The question is which of 15 crystals of space group P2_1/m has a band gap of 3.4 eV, within 0.1 eV. I calculated the band gap with PBEsol in SIESTA 5.4.2, one candidate at a time. Structural relaxation was done separately, with PBE, before any of these values were calculated.

The table lists the mean atomic mass of each candidate, which was known beforehand:

| candidate | mean atomic mass (u) |
|---|---|
| Si2GeN4 | 26 |
| ZrTiO4 | 34 |
| Ti4CoNiCu2 | 55 |
| ScAlInN3 | 38 |
| NiPtSiGe | 89 |
| Pt2SiGe | 123 |
| FeCo | 57 |
| ZrTiS4 | 45 |
| Al3Ga | 38 |
| ScGaInN3 | 45 |
| GeSn2N4 | 52 |
| InAu2Sb | 158 |
| TaNbO5 | 51 |
| Fe2SeS | 56 |
| PbSeO3 | 67 |

Looking at earlier results for crystals of space group P2_1/m, those with a higher mean atomic mass tend to have a smaller band gap. I used that to pick candidates.

1. First up: Ti4CoNiCu2, with a band gap of 0.0 eV.
2. The value falls short, so the search moves to a lower mean atomic mass. Si2GeN4, with 26 u, comes out at 3.4 eV.

It's within the tolerance, so this is the one. Total: two runs.